To find the biaxial strain in the (001) plane that gives Al2InAs2P (I-4m2) a mean nearest-neighbour distance of 2.4285 Å within 0.0007 Å, I ran a series of GFN1-xTB calculations with tblite. Only a fixed set of settings could be run, namely -0.75, 0, +0.75 and +1.5 %.

At +0.75 %, the first calculation yielded 2.4380 Å.

It is known that stretching a crystal usually moves its atoms apart. Because the current value was too high, this pointed to -0.75 % as the next setting, and the run there gave 2.4288 Å.

Since this value lies within the tolerance, no further runs were needed, and the search took two runs in total.